### Finding the biaxial strain in its plane at which ZrHfS4 (single layer) reaches a set band gap

Question: which biaxial strain in its plane gives ZrHfS4 (single layer) a band gap of 1.78 eV, within 0.02 eV? It is answered by runs with LAK in VASP 6.6.1. All structures come from an earlier relaxation with PBEsol, a different method. At settings other than 0, +0.75, +1.5 and +3 %, no runs are possible.

The first run, at 0 %, gives 1.70 eV. Result of the first run: too low, at an extreme setting. That leaves the settings on one side only. Next: +0.75 %, which gives 1.79 eV. Here the result meets the target of 1.78 eV within the tolerance, and the search is finished. Exactly 1.78 eV would lie near +0.667 %, interpolated between the runs.